This memo sets out a search among 10 crystals that contain selenium for a formation energy of -0.418 eV/atom within 0.020 eV/atom, calculating one candidate at a time with PET-MAD-S 1.6+D3(BJ) in UPET. Previous calculations provide the volume per atom for each candidate, as follows.

| candidate | volume per atom (Å³) |
|---|---|
| ZnHg3SeS3 (Pm) | 24.8 |
| Sb4Te4SeS (Cm) | 30.2 |
| Sb4Te3Se3 (Pmn2_1) | 30.6 |
| MgCd7Te2Se2S4 (Pm) | 27.7 |
| SbAsSeSI2 (Pm) | 29.7 |
| W4SeS7 (R3m) | 18.2 |
| Sb4Se3SI4 (Pm) | 31.5 |
| Bi2Sb2Te2SeS3 (Pm) | 28.3 |
| Al4TeSeS2 (P3m1) | 24.6 |
| GaIn3TeSe3 (Pm) | 29.4 |

The selection draws on earlier results for crystals that contain selenium, in which a larger volume per atom has mostly been accompanied by a higher formation energy.

We began with Sb4Te4SeS, which gives -0.178 eV/atom. The value exceeds the target. We therefore moved to MgCd7Te2Se2S4, whose volume per atom is smaller at 27.7 Å³, and obtained -0.812 eV/atom. The last two results, joined by a straight line, point to a volume per atom of about 29.3 Å³. GaIn3TeSe3, with 29.4 Å³, is the closest remaining candidate and gives -0.593 eV/atom. This is below the target, so a crystal with a larger volume per atom was chosen next: SbAsSeSI2, whose volume per atom is 29.7 Å³. It gives -0.407 eV/atom. That identifies the crystal sought. The search is complete after four runs.